A worked example: biaxial strain in its plane and the film height of MoSe2 (single layer)

Our question: at what biaxial strain in its plane does the film height of MoSe2 (single layer) reach 3.40 Å, within 0.01 Å? We answer it with PBEsol calculations in CP2K. The available settings are -2, -1, 0, +1 and +2 %. No values in between can be computed here.

We start at 0 %. The result is 3.35 Å. Too low. We need a second point to see which way the value moves. At -2 % it is 3.40 Å. That meets the tolerance. No further runs are needed.